I look for the strain along [001] under uniaxial stress at which the density of WMo3S8 (Imm2) comes to 5.699 g/cm³, within 0.005 g/cm³, using r2SCAN+D3(BJ) in VASP. I could only run the calculations at -3, -2, -1 and 0 %.

I start at 0 %, which gives 5.633 g/cm³. The last result was too low. Since stretching a crystal usually lowers its density, the target lies toward −2 %, and that run gave 5.702 g/cm³. That is close enough to the target of 5.699 g/cm³, and the search ends here. Exactly 5.699 g/cm³ would correspond to about −1.91 %, interpolated between the runs.